This section seeks the strain along [100] under uniaxial stress at which Ga6AsP5 (P-4m2) attains a uniaxial stress of 1.33 GPa, to within 0.10 GPa, using PBEsol as implemented in VASP. Calculations are available only at -1, -0.5, +0.5 and +1 %, so the answer can be given only in terms of these settings.

A first calculation at +0.5 % gives a value of 0.67 GPa.

It is established that more stretching needs more tensile stress. As the value found up to this point is too low, the search continued at +1 %, where the calculation gave 1.31 GPa. Since this agrees with the target of 1.33 GPa within the tolerance, no further runs are needed.